### Search over biaxial strain in the (001) plane for the wanted minimum direct gap of Ga3AlN4 (Pm)

For Ga3AlN4 (Pm), we are looking for the biaxial strain in the (001) plane that gives a minimum direct gap of 3.909 eV within 0.010 eV. Each run is an HSE06@PBE calculation in GPAW. For the geometry, we relied on structures relaxed earlier with PBEsol. We can carry out the calculations at -3, -2, -1 and 0 %, and at no other settings.

We started at 0 % and got 3.744 eV. A value that is too low from the very end of the range narrows things down to one side. Our next run therefore used -1 %, and it returned 3.835 eV. Drawing a straight line through the last two results puts the target near -1.8 %. We ran the closest available setting, -2 %, and got 3.910 eV. That result falls inside the tolerance, which completes the search.